**The thickness of a film with (110) faces at which CdSe (zinc blende) reaches a chosen band gap**

Problem: find the thickness of a film with (110) faces for which the band gap of CdSe (zinc blende) is 1.89 eV, within 0.01 eV. Method: calculations with LAK, carried out in VASP. All crystal structures had first been relaxed with PBE, and the calculations start from these. Runs are possible at 6.6, 8.8, 11 and 13.2 Å and at no other setting.

We start at 13.2 Å. The result is 1.71 eV.

Next comes 11 Å, which gives 1.78 eV. It is chosen because the first run, made at the extreme setting, gave a value that was too low, so only settings on the opposite side are left to try.

We are moving the right way but have not arrived yet, so we continue to 8.8 Å. The result is 1.89 eV.

Since this value lies within the tolerance, no further run is needed.